Here the question is which of 9 crystals that contain tellurium has a density of 6.6 g/cm³, within 0.1 g/cm³. To answer it, I calculate the density with MS2 in GPAW, one crystal at a time.

The following list shows the mean atomic mass of all candidates, which is available before the search begins.

```
candidate              mean atomic mass (u)
K2Te (antifluorite)                   68.60
CaTe (rock salt)                      83.84
Al2CdTe4 (I-4)                        96.68
SnTe (rock salt)                     123.16
Hg3Te2Se (P3m1)                      155.99
Sn2Pb2TeSe2S (P4/mmm)                121.18
SnPbTeSe (P4/mmm)                    133.12
AgTe (zinc blende)                   117.73
Cd2TeS (P3m1)                         96.12
```

Among crystals that contain tellurium, a higher mean atomic mass mostly goes with a higher density, as earlier results show. This tells me which candidate to try.

For CaTe, the first crystal I calculate, the result is 4.3 g/cm³.

That is too low, so I turn to a crystal with a higher mean atomic mass: Sn2Pb2TeSe2S, whose mean atomic mass is 121.18 u. It gives 7.1 g/cm³.

Fitting a straight line through the two latest results, I estimate a mean atomic mass of about 114.51 u. No remaining crystal is closer than AgTe, with 117.73 u, which gives 6.6 g/cm³.

This candidate is the one I wanted, found after three runs.